# Matching a wanted minimum direct gap within films that contain aluminium

Among 13 films that contain aluminium, one with a minimum direct gap of 1.33 eV, within 0.08 eV, is sought. Calculations use r2SCAN in VASP 6.6.1, for one candidate at a time.

The table below gives the mean nearest-neighbour distance of every candidate. These values come from earlier calculations.

```
candidate          crystal structure    film  mean nearest-neighbour distance (Å)
Sc2AlN3(001)                    C2/m  11.8 Å                                2.073
AlInO3(10-10)               P6_3/mmc  11.4 Å                                1.909
AlIn2AsP2(010)                    Cm   4.1 Å                                2.387
Al2GaInSb2P2(010)                 Cm   6.2 Å                                2.458
Al2GaSb3(010)                   Imm2   6.5 Å                                2.666
AlInP2(110)                    I-42d   8.0 Å                                2.384
ScAl3N4(11-20)                  P3m1   6.4 Å                                1.851
NaAlGe(100)                   P4/nmm   8.3 Å                                2.716
AlIn2SbAs2(010)                 Imm2   6.4 Å                                2.611
AlGa3As3P(010)                    Cm   4.0 Å                                2.346
GaAlN2(11-20)                   P3m1   6.3 Å                                1.842
Sc2AlIn3N6(010)                 C2/m   9.6 Å                                2.126
AlIn2Sb2As(010)                 Imm2   6.6 Å                                2.671
```

Earlier work on films that contain aluminium shows a trend. A larger mean nearest-neighbour distance mostly comes with a smaller minimum direct gap. The next candidate is chosen with this in mind.

AlInO3(10-10) is calculated first. It gives 1.96 eV. This lies above the target. We therefore try Sc2AlN3(001), whose mean nearest-neighbour distance is larger, at 2.073 Å. Its result is 1.49 eV. The last two results suggest, on a straight line, a mean nearest-neighbour distance of about 2.129 Å. So Sc2AlIn3N6(010) comes next, with 2.126 Å. It gives 0.63 eV. The target was 1.33 eV. By the data and the search rule, the wanted mean nearest-neighbour distance lies between 2.073 Å and 2.126 Å. None of the remaining candidates lies in this range. The closest was Sc2AlN3(001), at 1.49 eV. So the search found no crystal.